Search over biaxial strain in the (0001) plane for a set density of Sb8TeSe3 (P3m1)

The question is which biaxial strain in the (0001) plane brings the density of Sb8TeSe3 (P3m1) to 6.199 g/cm³, within 0.009 g/cm³. Calculations with PBE in Quantum ESPRESSO answer it. The set of possible settings is limited to -3.6, -2.4, -1.2 and 0 %.

The first run, at -1.2 %, gives 6.259 g/cm³. The value so far is too high. It is known that stretching a crystal usually lowers its density. This points to 0 %. The run there gave 6.200 g/cm³. This is within the tolerance. The search ends.